Calculations with PBEsol in the unnamed plane-wave code were used to find the biaxial strain in the (001) plane at which the mean nearest-neighbour distance of VPO4 (Cmmm) is 1.7576 Å, within 0.0020 Å. The setting can only take the values -2.4, -1.2, 0, +1.2 and +2.4 %.

First run, at 0 %: 1.7387 Å. The value so far is too low. Since stretching a crystal usually moves its atoms apart, the next setting to try is +2.4 %, which gives 1.7568 Å. This meets the target within the tolerance. Total: two runs.